We look for a crystal among 10 crystals of the CsCl type whose longitudinal speed of sound is 3.4 km/s, to within 0.1 km/s. Each candidate is calculated separately with r2SCAN, using GPAW 26.7.0.

Earlier calculations already give the mean nearest-neighbour distance for every candidate. These values are collected in the following table.

| candidate | mean nearest-neighbour distance (Å) |
|---|---|
| GaRu | 2.60 |
| LiHg | 2.87 |
| LaAg | 3.31 |
| ZnRh | 2.60 |
| YAg | 3.14 |
| YCd | 3.23 |
| LiPb | 3.07 |
| ZnIr | 2.60 |
| RbAu | 3.55 |
| ScAg | 2.96 |

To guide the choice, we rely on a trend seen in earlier results for crystals of the CsCl type: where the mean nearest-neighbour distance is larger, the longitudinal speed of sound is mostly lower.

We start with GaRu and obtain a longitudinal speed of sound of 5.9 km/s. Too high. The next candidate should have a larger mean nearest-neighbour distance, so we take YCd, whose mean nearest-neighbour distance is 3.23 Å. Result: 4.0 km/s. The result is above the target. We therefore choose a candidate with a larger mean nearest-neighbour distance, namely LaAg (3.31 Å), and obtain 3.3 km/s. The search is complete: this is the crystal we were after, found after three runs.